The task is to find which of 12 crystals with the rock-salt structure has a minimum direct gap of 4.4 eV, within 0.1 eV. The minimum direct gap is calculated for one candidate at a time, with AM05 in SIESTA.

The table below shows the volume per atom for each candidate. These values come from earlier calculations.

```
candidate  volume per atom (Å³)
KF                        19.27
CdS                       19.85
MgS                       17.75
AlN                        8.33
BaS                       32.39
MgO                        9.58
BaSe                      35.68
SrTe                      36.67
CaTe                      31.55
AgBr                      23.51
BaTe                      42.58
LiH                        8.13
```

The candidates are crystals with the rock-salt structure. For such crystals with the rock-salt structure, earlier results link a larger volume per atom with a smaller minimum direct gap in most cases. The choice relies on this link.

AgBr is calculated first. Its minimum direct gap is 2.8 eV. That is too low. The next candidate has a smaller volume per atom. It is MgO, with a volume per atom of 9.58 Å³. It gives 4.4 eV. This crystal is the one sought. The search ends.